Selecting from crystals of space group Cmmm by density

The goal is a density of 1.906 g/cm³, within 0.300 g/cm³. We test 15 crystals of space group Cmmm one by one, using PBE in the unnamed code. For each candidate, the known mean atomic mass is given below.

| candidate | mean atomic mass (u) |
|---|---|
| Sc6H | 38.7 |
| HfBr | 129.2 |
| Ge2F3 | 40.5 |
| Ca3As2 | 54.0 |
| ZrAl3N4 | 28.5 |
| SiGe3 | 61.5 |
| Y3C2 | 58.1 |
| Ti2Al3Ru | 46.3 |
| Be3S5 | 23.4 |
| BeAl6 | 24.4 |
| Si3Ge | 39.2 |
| In4Sb | 116.2 |
| HfTi3O8 | 37.5 |
| Hg3IrN2 | 137.0 |
| Sr5AlO2 | 62.1 |

For crystals of space group Cmmm, mean atomic mass and density mostly rise together in earlier results. A higher mean atomic mass therefore suggests a higher density.

The first candidate is Ge2F3. Its density comes out at 4.350 g/cm³.

Since the value is too high, we try Be3S5. Its mean atomic mass of 23.4 u is lower. The result is 1.910 g/cm³.

The tolerance is met. The search is complete after two runs.